The task is to find, among 13 crystals that contain nickel, a crystal whose density is 6.7 g/cm³ within 0.2 g/cm³. Each candidate is computed in turn with r2SCAN in VASP. For every candidate, the mean atomic mass is known in advance:

```
candidate         structure  mean atomic mass (u)
Al3CoNiPt              Amm2                  65.6
NiPt4W2Si5               Pm                 112.3
Ti4Ni4PtSi2Ge            Pm                  62.5
NiRuSi         half-Heusler                  62.6
ZnNiS4               P2_1/c                  42.1
MnNi3                I4/mmm                  57.8
ZrNiSi                 Pnma                  59.3
YHfNi4                F-43m                  83.7
ScNi2           cubic Laves                  54.1
Ni2PtRuSi4               Pm                  65.7
Ni2PtRu2Si10            R3m                  53.0
NiAg2Sn               F-43m                  98.3
NiRuSi4                R-3m                  45.4
```

To guide the choice, we use a trend from earlier results for crystals that contain nickel: those with a higher mean atomic mass mostly have a higher density.

To start, we take MnNi3, which gives 8.5 g/cm³. To bring the value down, ZnNiS4 is calculated (mean atomic mass 42.1 u, lower): 4.3 g/cm³. A straight line through the last two results puts the target at a mean atomic mass of about 51.1 u. Of the remaining candidates, Ni2PtRu2Si10 (53.0 u) comes nearest and gives 6.1 g/cm³. From a linear estimate, the target corresponds to a mean atomic mass near 56.6 u. The closest remaining crystal is ScNi2, at 54.1 u, and its result is 6.7 g/cm³. Since this crystal meets the target, the search is complete after four runs.